The aim is to find, among 12 crystals of space group Pmn2_1, a crystal whose formation energy is -1.40 eV/atom within 0.05 eV/atom. Each candidate is calculated in turn with PBE+U in VASP 6.6.1. For each candidate, the volume per atom has been calculated before. These values are summarised in the table that follows.

```
candidate	volume per atom (Å³)
Na2MnSnO4	15.8
NaLuMn2O6	10.4
NaYMn2O6	10.6
NaYCr2O6	10.7
EuMn2Fe2Ge2	15.8
Mg2MnCr2O8	10.7
CsV3SbO9	13.6
K2Na3NiO4	16.4
KVCrO5	15.4
Eu2Si5N8	12.4
MnB4O7	8.3
CoCu2SiO4	11.6
```

Among crystals of space group Pmn2_1, a larger volume per atom mostly goes with a higher formation energy. This is known from earlier results. We use it to choose the next candidate. The first candidate is MnB4O7, with a formation energy of -2.67 eV/atom. Too low a result calls for a larger volume per atom. The candidate CsV3SbO9, at 13.6 Å³, gives -2.29 eV/atom. This result is too low, so the next candidate should have a larger volume per atom. It is K2Na3NiO4, with a volume per atom of 16.4 Å³, and gives -1.40 eV/atom. This crystal is the one that was sought. Its value matches the target of -1.40 eV/atom within the tolerance.